Among 12 crystals of space group P4/mmm that contain tellurium, one is sought whose density equals 7.23 g/cm³, to within 0.10 g/cm³. Candidates are calculated one after another with PBE, using VASP. For all candidates, the mean atomic mass is available beforehand and appears in the table that follows.

\begin{tabular}{lr}
\hline
candidate & mean atomic mass (u) \\
\hline
Zn2BeTe3 & 87.10 \\
SiTe5 & 111.01 \\
GaBiTe2Se & 122.57 \\
WTeS5 & 67.39 \\
Sn2TeS3 & 76.87 \\
BeCdTeSe & 82.00 \\
OsTe & 158.91 \\
ScTiTe3 & 95.12 \\
Sn3Te & 120.93 \\
SnTe5 & 126.12 \\
In2Te2O & 100.17 \\
BeTeS4 & 44.14 \\
\hline
\end{tabular}

Among crystals of space group P4/mmm that contain tellurium, previous calculations indicate that a higher mean atomic mass generally accompanies a higher density. The search is directed accordingly.

The initial candidate, SiTe5, gives a value of 5.41 g/cm³. Since the value falls short of the target, the search turns to a crystal with a higher mean atomic mass, namely SnTe5 (126.12 u). The result is 7.28 g/cm³. This crystal thus satisfies the condition of the search, which ends here.